For YSc3B2N6 (Cm), the biaxial strain in the (100) plane is sought at which the effective electron mass comes to 1.133 mₑ (within 0.010 mₑ). Calculations with PBEsol in VASP 6.6.1 were used for this. Apart from -3, -2, -1 and 0 %, no settings are accessible to the runs.

The initial run was done at -3 % and yields 1.073 mₑ. A result that is too low at the edge of the range leaves only one direction open. Accordingly, -2 % was chosen next, giving 1.127 mₑ. The target of 1.133 mₑ is thus met within tolerance, and the search stops here.